For 9 crystals that contain tellurium, the aim is to find one with a density of 5.52 g/cm³ (tolerance 0.10 g/cm³). The density was obtained one candidate at a time, using PBE in VASP.

For each candidate, the mean atomic mass is already available:

```
candidate  structure  mean atomic mass (u)
ZnCd5Te6       P-4m2                116.09
Pb4Te3Se      P4/mmm                161.32
Sb2Te2O3        R-3m                 78.10
Ba3TeC3        Pm-3m                 82.23
HgTe          P6/mmm                164.09
Mg5NiTe6       P-3m1                 78.82
TiTe2           Pmmm                101.02
Sc2GeTe2      I4/mmm                 83.55
HgTe2         P4/nmm                151.93
```

For crystals that contain tellurium, earlier results show that a higher mean atomic mass mostly goes with a higher density. This was used to guide the choice.

The first candidate is HgTe2, for which a density of 6.43 g/cm³ is obtained. The value is too high. A candidate with a lower mean atomic mass, ZnCd5Te6 at 116.09 u, was calculated next and yields 5.50 g/cm³. This is therefore the crystal that was being looked for, with the target of 5.52 g/cm³ met within tolerance.